**Setting the volume per atom of MoP2 (C2/m) through the strain along [001] under uniaxial stress**

This section determines, by calculation with HSE06 in the unnamed code, the strain along [001] under uniaxial stress that gives MoP2 (C2/m) a volume per atom of 14.137 Å³ to within 0.020 Å³. At settings other than -2.4, -1.2, 0, +1.2 and +2.4 %, no runs could be done.

At 0 %, the first calculation yields 14.279 Å³.

It is known that stretching a crystal usually gives it more volume. With the current value too high, the search therefore moves to -2.4 %, where the result is 14.130 Å³.

Since this value satisfies the tolerance, the search terminates after two runs.

Between the runs, exactly 14.137 Å³ is reached at an interpolated setting of about -2.29 %.